## Tuning the density of Ga2InN3 (R3) by biaxial strain in the (0001) plane

This brief looks for the biaxial strain in the (0001) plane at which Ga2InN3 (R3) has a density of 6.025 g/cm³, to within 0.020 g/cm³. The calculations use PBE and are run with VASP 6.6.1. For reference, the available settings are -2.4, -1.2, 0, +1.2 and +2.4 %, and no others.

At 0 %, the first calculation yields 6.241 g/cm³.

A value that is too high calls for a change of setting, and stretching a crystal usually lowers its density. The next choice is +1.2 %, with a result of 6.135 g/cm³.

A straight line through the last two runs reaches the target at about +2.4 %. The nearest available setting is +2.4 %, which gives 6.032 g/cm³.

The value is now close enough to 6.025 g/cm³, and the search ends after three runs.